Our task is to find the biaxial strain in the (10-10) plane that brings the volume per atom of NaLiTaNbO6 (R3) to 11.508 Å³, within 0.030 Å³. Each trial is a calculation with PBE, run in VASP 6.6.1. Not every setting can be computed. The runs are limited to -1, 0, +1 and +2 %.

The first run, at 0 %, gives 11.684 Å³.

Here the result is too high. Since stretching a crystal usually gives it more volume, we can tell where to look rather than guess. The next run uses -1 %, and it yields 11.525 Å³. This is within the tolerance of the target, so the search ends after two runs.